Which of the 10 films that contain indium has an ionisation energy of 4.70 eV? A result within 0.04 eV is accepted, and the ionisation energy is obtained for each candidate separately from r2SCAN+rVV10 calculations in VASP 6.6.1. All structures used here had been relaxed beforehand, with r2SCAN. Earlier calculations give the band gap of the candidates, which is tabulated below.

```
candidate        crystal structure    film  band gap (eV)
KInS2(11-20)                  R-3m   7.8 Å            2.9
InAs(10-10)               wurtzite   7.4 Å            1.1
GaIn2Sb3(010)                 Imm2   6.8 Å            0.2
InTlTe2(101)                I4/mcm  10.9 Å            1.1
Ga2InSb3(100)                I-4m2   8.8 Å            0.7
In2O3(0001)                   R-3c   9.8 Å            1.9
GaInS3(110)                   C2/m  11.0 Å            0.5
In2AsP(11-20)                 P3m1   4.2 Å            2.2
AlInAs2(11-20)                 R3m   8.4 Å            1.5
Al2InSbAs2(100)               Imm2  10.5 Å            0.9
```

Earlier results for films that contain indium show a tendency for a larger band gap to go with a higher ionisation energy, and this tendency guides the search.

1. In2AsP(11-20) is calculated first. The result is 5.68 eV.
2. This is too high, so a crystal with a smaller band gap is taken next: Ga2InSb3(100), whose band gap is 0.7 eV. It gives 4.71 eV.

This crystal meets the target within the tolerance, and no further candidates are examined after two runs.